At what pressure does the lattice parameter a of ReMoS4 (P-6m2) reach 3.0984 Å, to within 0.0040 Å? We answer this with calculations using PBE+D3(BJ) in VASP. Only the settings 0, 2, 4 and 8 GPa can be computed. Intermediate values are not available.

We begin at 0 GPa and obtain 3.1423 Å.

As the current value is too high and pressure usually shortens the lattice parameters, the search moves to 2 GPa. This gives 3.1173 Å.

A straight line through the last two runs reaches the target at about 3.5 GPa. The nearest available setting is 4 GPa, which gives 3.0971 Å.

That result is close enough to the target of 3.0984 Å, and the search ends after three runs.

The table that follows lists each run in turn, in the order in which it was made.

```
pressure (GPa),a (Å)
0,3.1423
2,3.1173
4,3.0971
```